### Tuning the volume per atom of Na2Li3F5 (I4/mmm) by biaxial strain in the (001) plane

To establish the biaxial strain in the (001) plane that gives Na2Li3F5 (I4/mmm) a volume per atom of 10.349 Å³, within 0.050 Å³, a series of PBE calculations is run in CP2K. Calculations are available only at -3, -1.5, 0, +1.5 and +3 %.

Initially, a run is made at 0 %. It returns 10.608 Å³. The value obtained so far is too high. Since stretching a crystal usually gives it more volume, the next setting is -3 %, which gives 10.151 Å³.

A linear estimate from the last two runs places the target at about -1.7 %. The run is made at -1.5 %, the nearest available setting, and gives 10.377 Å³. This lies within the tolerance, and no further runs are required.

For reference, all runs are collected in the table below in chronological order.

| strain (%) | volume per atom (Å³) |
|---|---|
| 0 | 10.608 |
| -3 | 10.151 |
| -1.5 | 10.377 |